# A search over crystals that contain lanthanum for a given mean nearest-neighbour distance

The task is to pick out, from 12 crystals that contain lanthanum, a crystal whose mean nearest-neighbour distance is 2.28 Å within 0.02 Å. Each candidate is calculated in turn with PBE, using GPAW.

The mean atomic mass of each candidate is already known and is listed below.

\begin{tabular}{lrr}
\hline
candidate & structure & mean atomic mass (u) \\
\hline
KLaNb2O6 & P4/mmm & 46 \\
LaCu2Si2 & I4/mmm & 64 \\
Sr2LaNbO6 & P4/mmm & 50 \\
LaMnSi & P4/nmm & 74 \\
LaAs & rock salt & 107 \\
LaIr3Si2 & P6/mmm & 129 \\
LaPt2Si2 & P4/nmm & 117 \\
KLaHfTiO6 & F-43m & 50 \\
La2FeCoO6 & Fm-3m & 49 \\
LaH3 & Fm-3m & 35 \\
LaPd2Si2 & I4/mmm & 82 \\
CaLaTi2O6 & Fm-3m & 37 \\
\hline
\end{tabular}

The choice was guided by earlier results for crystals that contain lanthanum, where those with a higher mean atomic mass mostly had a larger mean nearest-neighbour distance. I started with LaPt2Si2, which gave 2.64 Å. The value is too high, so the next choice was LaPd2Si2, whose mean atomic mass is lower at 82 u. It came out at 2.63 Å. Too high, so the search moved to a lower mean atomic mass. The next candidate, KLaNb2O6 with 46 u, gave 2.18 Å. The value is too low, so the next choice was Sr2LaNbO6, whose mean atomic mass is higher at 50 u. It came out at 2.27 Å. That matches the target of 2.28 Å within the tolerance, so this is the crystal I was looking for. It took four runs to find it.